The target is a band gap of 2.7 eV, with a tolerance of 0.1 eV, among 8 crystals of space group R3c. Each candidate is calculated in turn with PW91 in VASP 6.6.1. For the crystal structures, a prior relaxation with PBEsol was used. Known values of mean atomic mass for all candidates are listed here.

| candidate | mean atomic mass (u) |
|---|---|
| SnPbO3 | 74.78 |
| ScAlO3 | 23.99 |
| LiNbO3 | 29.57 |
| AlInO3 | 37.96 |
| MgSiSe3 | 57.86 |
| LiTaO3 | 47.18 |
| NaNbO3 | 32.78 |
| MgGeSe3 | 66.77 |

Earlier results for crystals of space group R3c show that those with a higher mean atomic mass mostly have a smaller band gap. This guides the choice of candidates.

1. First in line is MgGeSe3, with a band gap of 0.2 eV.
2. Too low. The search turns to AlInO3, whose mean atomic mass of 37.96 u is lower, and finds 2.5 eV.
3. A straight line through the last two results puts the target at a mean atomic mass of about 35.45 u. Of the remaining candidates, NaNbO3 comes nearest (32.78 u), and it gives 2.7 eV.

The target of 2.7 eV is met by NaNbO3, at 2.7 eV, and the search ends after three runs.